**Target pressure of In (bcc): determination of the volume per atom**

Calculations with RPBE in the unnamed code determine the volume per atom at which the pressure of In (bcc) comes to 3.1 GPa, within 0.1 GPa. The accessible settings are limited to 25.683, 26.686, 26.851, 28.018, 30.353, 31.521 and 32.688 Å³.

First run: 31.521 Å³, with -1.9 GPa. With the value too low and given that a smaller volume means a higher pressure, the next run uses 26.851 Å³. It gives 2.9 GPa. A straight line through the last two runs reaches the target at about 26.66 Å³. The nearest available setting, 26.686 Å³, gives 3.1 GPa. The target 3.1 GPa is met within the tolerance, which ends the search after three runs.